At which strain along [001] under uniaxial stress does Sb4Se3S3 (Pmc2_1) have a volume per atom of 25.05 Å³, within 0.03 Å³? To find out, we run PBE+D3(BJ) calculations in VASP at several settings. Here the available settings are 0, +1.2, +2.4 and +3.6 %, and results exist for no others.

Starting at 0 %, the result is 24.65 Å³. As the value we have is too low, we use the fact that stretching a crystal usually gives it more volume to decide where to go next. This points to +2.4 %, for which the calculation gives 25.03 Å³. The result agrees with 25.05 Å³ to within the tolerance, and no further runs are needed.